### Finding the strain along [001] under uniaxial stress at which CdCuAg (Imma) reaches a given mean nearest-neighbour distance

At which strain along [001] under uniaxial stress does CdCuAg (Imma) have a mean nearest-neighbour distance of 2.6515 Å, within 0.0010 Å? The calculations below, done with PBEsol in VASP, answer this. Runs are possible only at -1.5, -0.75, 0, +0.75 and +1.5 %.

Run one, at 0 %: 2.6640 Å.

The value so far is too high. Since stretching a crystal usually moves its atoms apart, the next run was -0.75 %, which gave 2.6574 Å.

Drawing a straight line through the last two results puts the target near -1.42 %. I ran the nearest setting, -1.5 %, and got 2.6515 Å.

The result is within the tolerance. The search is finished after three runs.